Among 12 crystals of four elements, one with a shear modulus of 17 GPa within 3 GPa is searched for. Each candidate is calculated in turn with PET-OMat-S using UPET. The table below lists the volume per atom of every candidate, as obtained in earlier calculations.

```
candidate    structure  volume per atom (Å³)
Zn2CuAuGe2         R3m                 17.84
Al4NiRhRu2        Pmm2                 13.19
AlInFe2Cu2       P-6m2                 13.95
ZrHfWMo3           R3m                 18.30
ZrHf3Pt4Ge4      P-43m                 19.68
Cd2HgSe2S         P3m1                 28.90
NiCuRh4S8        F-43m                 16.76
Ti4CoNiCu2      P2_1/m                 13.89
BaSr2Fe3O9       P-3m1                 12.29
Sc6InSnC2        Fm-3m                 18.78
Ti2NiIrGe2      Pmn2_1                 14.82
LiMgAgTe2         C2/m                 29.50
```

The choice is guided by a trend seen in earlier results for crystals of four elements: as the volume per atom rises, the shear modulus mostly falls.

First, ZrHfWMo3 is calculated. Its shear modulus is 62 GPa. Since the value is too high, Cd2HgSe2S is calculated next for its larger volume per atom of 28.90 Å³. The result is 16 GPa. The search among the crystals ends here, since this one fulfils the condition.